# Locating a crystal of required volume per atom among crystals of three elements

A crystal is sought among 13 crystals of three elements whose volume per atom lies within 0.9 Å³ of 11.1 Å³. The candidates are calculated in turn with SevenNet-0, run in SevenNet. The following table gives the known mean atomic mass of every candidate.

```
candidate  structure  mean atomic mass (u)
YScTe2          R-3m                  97.3
Mg2Zn3O5          Cm                  32.5
TiNb5N6         Cmmm                  49.7
CuAuSn8         C222                 121.0
VSbO4          I-4m2                  39.4
Cs2Ba3Sr3        R3m                 117.6
Ni2CuO4       spinel                  35.0
NbW4Mo2           Cm                 145.7
CdAl2O4         Cmcm                  32.9
NaNiO2          C2/m                  28.4
GaCu6Sn        P-3m1                  71.2
In3Sb2P         P3m1                 103.2
Y3ScO6          P3m1                  40.8
```

The choice is guided by a trend seen in earlier results for crystals of three elements: where the mean atomic mass is higher, the volume per atom is mostly larger.

The calculation for CuAuSn8, the first candidate, gives a volume per atom of 25.5 Å³. This is too high, so a crystal with a lower mean atomic mass is taken next: GaCu6Sn, with 71.2 u. It gives 13.5 Å³. A linear estimate places the target near a mean atomic mass of 61.2 u. The next candidate is TiNb5N6 (49.7 u), the closest of those remaining, with a result of 11.0 Å³. With a result this close to 11.1 Å³, this crystal is the one looked for, and the search is complete.